At which biaxial strain in its plane does the maximum zone-centre phonon frequency without LO shift of SnSeS (single layer) reach 325 cm⁻¹, to within 1 cm⁻¹? Calculations with PBEsol in SIESTA can answer that. Here the choice is restricted: a run can be set up at 0, +1.2, +2.4 and +4.8 %, but nowhere else.

To begin with, a calculation at +2.4 % yields 313 cm⁻¹. That is too low, and one run does not show which way to go, so a second run is made at 0 %. It gives 328 cm⁻¹. With the target somewhere between the runs at 0 % and +2.4 %, a calculation at +1.2 % follows and yields 321 cm⁻¹. Neither 0 % nor +1.2 % lands within the tolerance, although these neighbouring settings give results on either side of 325 cm⁻¹. The nearer one is 0 %, with 328 cm⁻¹. Interpolating in a straight line, the target would be reached at about +0.5 %.

All the runs mentioned so far appear in the table below, listed in the order in which they were made.

| strain (%) | max. phonon at Γ, no LO shift (cm⁻¹) |
|---|---|
| 2.4 | 313 |
| 0 | 328 |
| 1.2 | 321 |